### Which thickness of a film with (110) faces brings TaNbGa6 (Cmme) to the wanted mean nearest-neighbour distance?

We calculate the mean nearest-neighbour distance of TaNbGa6 (Cmme) with MACE-MPA-0 in MACE 0.3.16 at several values of the thickness of a film with (110) faces, and stop when it reaches 2.6244 Å within 0.0020 Å. We restrict the search to 4.6, 6.9, 9.2 and 11.5 Å, since the setup allows runs at these settings only.

We begin with a run at 11.5 Å, which gives 2.6368 Å. At the outermost setting the first run gives a value that is too high. The remaining candidates all lie on one side, and the next run, with 6.9 Å, gives 2.6241 Å. This lies within the tolerance, and the search closes after two runs.